The aim is to find the pressure at which Al2CO (P-6m2) has a mean nearest-neighbour distance of 1.9605 Å within 0.0020 Å, using LDA calculations in CP2K 2026.2. Runs are available only at 0, 3, 6 and 9 GPa.

Run 1 at 0 GPa: 1.9721 Å. The current value is too high, and pressure usually brings the atoms closer together. This points to 6 GPa as the next setting. It gives 1.9495 Å.

A straight line through the last two runs reaches the target at about 3.1 GPa. The nearest available setting, 3 GPa, gives 1.9604 Å. The result matches the target of 1.9605 Å within the tolerance, so the search stops after three runs.